**Tuning the maximum atomic spin moment of HfVN2 (P4/mmm) by strain along [100] under uniaxial stress**

The target is a maximum atomic spin moment of 1.26 μB for HfVN2 (P4/mmm), with a tolerance of 0.01 μB. The strain along [100] under uniaxial stress is varied between runs, each calculated with PBE in GPAW. At settings other than -3.6, -2.4, -1.2 and 0 %, no runs could be done.

The calculation at 0 % serves as a starting point and gives 1.31 μB.
The value from the first run is too high, and that run used the extreme setting. Accordingly, the search continues on the one remaining side with -1.2 %, which gives 1.28 μB.
Drawing a straight line through the two most recent results gives an estimate of about -2.0 %. At the nearest available setting, -2.4 %, the value is 1.25 μB.
Since this value satisfies the tolerance, the search terminates after three runs.